# Searching among crystals that contain carbon for a given density

In this exercise, the density of 11 crystals that contain carbon is calculated candidate by candidate with optB88-vdW in CP2K 2026.2, until one is found at 10.8 g/cm³ within 0.2 g/cm³.

The table below gives the mean atomic mass of every candidate, which is known beforehand.

| candidate | structure | mean atomic mass (u) |
|---|---|---|
| ZrTiC2 | Pmmn | 41 |
| Hf2NbMoC4 | R3m | 74 |
| Zr2NbCN2 | P3m1 | 53 |
| Ti2Te2C | I4/mmm | 73 |
| Zn2Ga2C3 | R3m | 44 |
| LuC2 | I4/mmm | 66 |
| Sc2CN | P4/mmm | 29 |
| Zn2Si2C3 | R3m | 32 |
| WSiC2 | P3m1 | 59 |
| Na2PtC2 | P-3m1 | 53 |
| TiTaVWC2 | Pm | 81 |

For crystals that contain carbon, earlier results indicate that the density is mostly higher where the mean atomic mass is higher. The choice of candidate is guided accordingly.

1. For Na2PtC2, the first candidate, the density is found to be 4.8 g/cm³.
2. As the result is too low, we proceed to TiTaVWC2, whose mean atomic mass of 81 u is higher. The calculation gives 10.8 g/cm³.

This crystal is therefore the one sought, and the search ends here.